Question: which of 10 crystals of space group R3m that contain selenium has a Fermi velocity of 8.322 ×10⁵ m/s, within 0.100 ×10⁵ m/s? The Fermi velocity is calculated with PBEsol in Quantum ESPRESSO 7.5, one candidate at a time. The table lists the mean atomic mass of all candidates, known beforehand.

```
candidate  mean atomic mass (u)
CuPtSeO                   88.40
CdNiTeSe                  94.42
CrCuSe2                   68.37
AlAuSe2                   95.47
ZnCuSe2                   71.72
MnZnSeS                   57.84
ZrAgTeSe                 101.42
MgPbSeC                   80.62
ZnCdTeSe                  96.09
HgSnTeSe                 131.47
```

Trend for crystals of space group R3m that contain selenium: higher mean atomic mass, mostly higher Fermi velocity. Used to guide the search. Run 1 is MgPbSeC. Its Fermi velocity comes out as 2.695 ×10⁵ m/s. The result is below the target. HgSnTeSe has a higher mean atomic mass (131.47 u) and is tried next. It gives 8.285 ×10⁵ m/s. This crystal meets the target. Done.